Adjusting pressure to reach a target volume per atom for ZrTi2GeO8 (Cm)

I want the pressure that brings the volume per atom of ZrTi2GeO8 (Cm) to 11.814 Å³, within 0.030 Å³, and I find it through r2SCAN calculations in VASP. In this workflow I am limited to the settings 0, 2.5, 5 and 10 GPa.

At 0 GPa, the first calculation yields 11.950 Å³. At this point the result was too high. It is known that pressure lowers the volume per atom, so the next run used 2.5 GPa and gave 11.800 Å³. The search is complete after two runs, as the result falls within the tolerance.